Among 12 crystals of two elements, which one has a density of 6.1 g/cm³, within 0.3 g/cm³? I find out with PET-OMat-S calculations in UPET 0.3.1, one crystal at a time. For each candidate I already have the mean atomic mass, shown in the table below.

| candidate | mean atomic mass (u) |
|---|---|
| TaGe (I4_1md) | 126.79 |
| Si2Ge (Imma) | 42.93 |
| TiNi (P4/mmm) | 53.28 |
| AgMo (R-3m) | 101.91 |
| NiSi (P2_13) | 43.39 |
| Al2Cu (antifluorite) | 39.17 |
| LaGe2 (I4/mmm) | 94.72 |
| AgAu (CsCl type) | 152.42 |
| Al4Cu (I4/mmm) | 34.29 |
| NiCu2 (Immm) | 61.93 |
| SiGe (zinc blende) | 50.36 |
| CaPd (CsCl type) | 73.25 |

Among crystals of two elements, earlier results show that a higher mean atomic mass mostly comes with a higher density. So I use the mean atomic mass to decide which candidate to try. My first calculation is for NiCu2, which gives 9.0 g/cm³. Since the value is too high, I move to Al4Cu, whose mean atomic mass is lower at 34.29 u. The result is 3.8 g/cm³. From a linear estimate through the last two results, I expect the target near a mean atomic mass of 46.52 u. The closest remaining candidate is NiSi, at 43.39 u. It yields 6.3 g/cm³. So this crystal is the one I wanted, and I stop here.